# Finding a wanted substitution energy among tin-doped crystals

The aim is to find which of 11 tin-doped crystals has a substitution energy of 1.44 eV, within 0.05 eV. The substitution energy is calculated with SevenNet-l3i5+D3(BJ) in SevenNet, one candidate at a time. Values of the change in volume per atom for the candidates are known from earlier calculations and are collected below.

| candidate | crystal structure | defect | change in volume (%) |
|---|---|---|---|
| InS | P6_3/mmc | Sn-doped, cell of 32 atoms | 0.1 |
| CaP | P-62m | Sn-doped, cell of 36 atoms | 2.2 |
| Ga4Te2SeS | P3m1 | Sn-doped, cell of 32 atoms | 0.8 |
| Pd3P2S8 | P-3m1 | Sn-doped, cell of 26 atoms | 2.8 |
| Sc2Ga2InN5 | R3m | Sn-doped, cell of 40 atoms | 1.6 |
| Ga3InAs4 | R3m | Sn-doped, cell of 48 atoms | 1.1 |
| Ga2InN3 | P6_3mc | Sn-doped, cell of 36 atoms | 1.9 |
| SbSI | Pnma | Sn-doped, cell of 24 atoms | -0.5 |
| LiInI2Br2 | P2/m | Sn-doped, cell of 24 atoms | -0.2 |
| AlGa3Sb4 | R3m | Sn-doped, cell of 32 atoms | 2.0 |
| ScGaIn2O6 | R3 | Sn-doped, cell of 40 atoms | 0.2 |

Among tin-doped crystals, a larger change in volume per atom has mostly gone with a higher substitution energy in earlier results, and the search makes use of this. The calculation for Sn-doped LiInI2Br2, the first candidate, gives 0.48 eV. The result lies below the target, so the search turns to Sn-doped Ga2InN3, whose change in volume per atom of 1.9 % is larger. Its calculated value is 1.42 eV. This is close enough to the target of 1.44 eV, and the search among the crystals ends here.